At what pressure does the density of CsSnI2Cl (P4/mmm) come to 4.086 g/cm³, within 0.040 g/cm³? Calculations with PBE in GPAW 26.7.0 answer this. The available settings are limited to 0, 1, 2 and 4 GPa.

At 1 GPa, the first calculation yields 4.211 g/cm³. Our current value is too high, and pressure raises the density. The search therefore moves to 0 GPa, which gives 4.003 g/cm³. Here the search finds no suitable setting. Neighbours 0 GPa and 1 GPa give results on either side of 4.086 g/cm³, and both are outside the tolerance. The best we can do is 0 GPa, at 4.003 g/cm³. Interpolating in a straight line between the two results, the target would be reached at about 0.4 GPa.